The task is to find the pressure at which ZrPdF6 (R-3) has a volume per atom of 12.97 Å³, within 0.10 Å³. The calculations use PBEsol in SIESTA. The available settings are limited to 0, 1.5, 3, 4.5 and 6 GPa.

The first run, at 6 GPa, gives 12.62 Å³.

So far the value is too low. It is known that pressure lowers the volume per atom. This points to 4.5 GPa as the next setting. The result is 12.91 Å³. This meets the target of 12.97 Å³. The search took two runs.